Task: find the pressure at which the mean nearest-neighbour distance of Al9Ru2 (P2_1/c) reaches 2.4881 Å, within 0.0020 Å. Calculations with PBE in the unnamed code. Runs are available only at 0, 1.5, 3 and 6 GPa.

At 0 GPa: 2.5225 Å. 1.5 GPa was chosen next because pressure usually brings the atoms closer together and the value so far is too high. It gives 2.5140 Å. Estimate by straight line: 6.1 GPa. Next run at 6 GPa: 2.4883 Å. The result is close enough to 2.4881 Å. Search ends.